### Setting the band gap of NaTi2BiO6 (R3): a search over strain along [0001] under uniaxial stress

Target: a band gap of 4.487 eV for NaTi2BiO6 (R3), within 0.005 eV. Variable: strain along [0001] under uniaxial stress. Method: GLLB-SC in GPAW 26.7.0. All crystal structures come from a prior relaxation with r2SCAN. The available settings are limited to -0.8, 0, +0.8 and +1.6 %.

First run, at 0 %: 4.477 eV.

The result falls short of the target, but one point does not fix the direction. Second run at −0.8 %: 4.448 eV.

Wrong direction. The next run, at +1.6 %, gives 4.530 eV.

Target between 0 % and +1.6 %. Intermediate run at +0.8 %: 4.503 eV.

Settings 0 % and +0.8 % are neighbours, and the target 4.487 eV falls between their results. Both lie outside the tolerance, so no setting is accepted. 0 % comes closest, with 4.477 eV. By linear interpolation the target corresponds to roughly +0.31 %.